Finding a crystal with the wanted ionisation energy among films with (001) faces

The aim is to find, among 11 films with (001) faces, one whose ionisation energy is 5.62 eV to within 0.10 eV. Each candidate is calculated in turn with HSE06@PBE, using GPAW 26.7.0. For the structures, we relied on a prior relaxation with PBE. The table below lists the band gap for each candidate, taken from earlier calculations.

```
candidate     crystal structure             film  band gap (eV)
BaI2(001)                  Pnma           21.7 Å            4.4
CsGaS2(001)                C2/c            8.3 Å            3.6
GeSnO4(001)              P2_1/c            9.9 Å            2.0
MgC2(001)                I4/mmm           11.3 Å            3.7
Ge(001)                P4_32_12  5.3 Å, H-capped            2.5
SiGeO4(001)              P2_1/c            9.4 Å            4.4
Si3Ge(001)                 C2/m  6.7 Å, H-capped            2.4
RbF(001)              rock salt           14.4 Å            6.8
Mg2ZnO3(001)               Immm           18.1 Å            3.1
PbS(001)              rock salt           18.1 Å            1.6
MgZnO2(001)            I4_1/amd            6.5 Å            2.9
```

For films with (001) faces, earlier calculations suggest that the band gap and the ionisation energy tend to rise together: a larger band gap mostly means a higher ionisation energy. That guides which candidate to try.

1. The first candidate is CsGaS2(001), and its ionisation energy comes out as 6.00 eV.
2. Being too high, this points towards a smaller band gap. The candidate MgZnO2(001), with a band gap of 2.9 eV, gives 5.93 eV.
3. The value lies above the target, and Si3Ge(001), whose band gap of 2.4 eV is smaller, is tried next. The result is 5.63 eV.

With that, the crystal we were after is found, after three runs.